The target is a Young's modulus of 159.53 GPa, within 7.00 GPa. The candidates are 16 crystals that contain zinc. Each is calculated in turn with MACE-MPA-0 in MACE.

The formation energies below are taken from earlier calculations, one per candidate.

| candidate | structure | formation energy (eV/atom) |
|---|---|---|
| Hf4Zn3SnO12 | Im-3 | -2.7263 |
| ZnCdHgTe3 | Cm | -0.3866 |
| ZnHg3Se2S2 | Cm | -0.3028 |
| MgZn2CdO4 | P1 | -1.7229 |
| Mg2ZnCdCu2O6 | Cm | -1.5112 |
| Mg2Zn2GeSn3O12 | R3 | -1.9525 |
| Zn6CuO7 | Imm2 | -1.4051 |
| Li4Zn4As3P | P-43m | -0.5272 |
| Zn3CdTe2O2 | P-4m2 | -0.7594 |
| MgZnCd2O4 | P-4m2 | -1.6306 |
| TiZnO3 | Pna2_1 | -2.4721 |
| MnZnCd2Te4 | Cm | -0.3972 |
| Zn2BeHg2O5 | C2/m | -1.0614 |
| MgZn3Si4N8 | P1 | -0.9449 |
| ZnBeSn2As4 | I-42m | -0.1846 |
| EuZnS2 | R-3m | -1.2505 |

Among crystals that contain zinc, a higher formation energy mostly goes with a lower Young's modulus. Earlier results show this. We use it to pick the next candidate.

1. MnZnCd2Te4 is calculated first. Its Young's modulus is 36.90 GPa.
2. The result lies below the target. So we move to a lower formation energy. MgZn2CdO4, with -1.7229 eV/atom, gives 73.22 GPa.
3. The value is too low. We choose Hf4Zn3SnO12, whose formation energy is lower, at -2.7263 eV/atom. It returns 210.65 GPa.
4. A straight line through the last two results puts the target at a formation energy of about -2.3531 eV/atom. Among those left, TiZnO3 comes nearest, at -2.4721 eV/atom. It gives 169.97 GPa.
5. Too high. The next candidate needs a higher formation energy. We take Mg2Zn2GeSn3O12, at -1.9525 eV/atom. The result is 161.56 GPa.

That is the crystal we wanted. The search took five runs.